**Searching crystals of space group R-3c for a target density**

The aim is to find, among 13 crystals of space group R-3c, a crystal whose density is 2.5 g/cm³ within 0.2 g/cm³. Each candidate is calculated in turn with PET-OMat-S in UPET.

Each candidate comes with a known mean atomic mass:

```
candidate  mean atomic mass (u)
ScCoO3                       30
Ni3C                         47
VAl5                         31
TaCuO3                       58
In2O3                        56
ScF3                         25
GaF3                         32
YCoO3                        39
YScO3                        36
AlF3                         21
CrAl5                        31
Ga2S3                        47
InF3                         43
```

Earlier results for crystals of space group R-3c link mean atomic mass and density: where the mean atomic mass is higher, the density is mostly higher. This rule guides the search. CrAl5 comes first. Its density is 3.5 g/cm³. The result is too high. Next is ScF3, whose mean atomic mass is lower at 25 u, and it gives 2.5 g/cm³. It is therefore the crystal that was sought, and no further candidates need checking.